For PdPt3 (Cu3Au type), we look for the shear strain between [110] and [001] at which the mean nearest-neighbour distance comes to 2.7622 Å within 0.0020 Å. All runs use PBE and are done in GPAW. Runs can be done at 0, +1.2, +2.4 and +3.6 %, but not at any setting in between or beyond.

A first calculation at 0 % yields 2.7983 Å. The first run used the setting at one end of the range, and its value came out too high. That leaves only settings on one side, so the next run uses +2.4 %. It gives 2.7746 Å. From a straight line through the two latest results, the target should be reached at about +3.7 %. Running at +3.6 %, the nearest option, gives 2.7628 Å. That falls close enough to 2.7622 Å, and the search is done.

The table below lists every run described above, in the order in which they were made.

```
strain (%)	mean nearest-neighbour distance (Å)
0	2.7983
2.4	2.7746
3.6	2.7628
```